**Finding the thickness of a hydrogen-capped film with (110) faces that gives SiC (zinc blende) a chosen electron affinity**

We want to know the thickness of a hydrogen-capped film with (110) faces at which SiC (zinc blende) has an electron affinity of 3.37 eV, to within 0.04 eV. The runs below were done with PBE in GPAW. Results can be looked up for the settings 4.7, 7.8, 10.9 and 14 Å, but not for any intermediate setting.

At 4.7 Å, the first run gives 2.52 eV. The first run was made at an extreme setting, and the result was below the target. Only one side of the range is left to try. With 10.9 Å the value is 3.26 eV. Right direction, not far enough. The next run is at 14 Å, which gives 3.39 eV. This meets the target within the tolerance. In total the search took three runs.

Here are all the runs from this section, in the order they were made.

\begin{tabular}{lr}
\hline
thickness (Å) & electron affinity (eV) \\
\hline
4.7 & 2.52 \\
10.9 & 3.26 \\
14 & 3.39 \\
\hline
\end{tabular}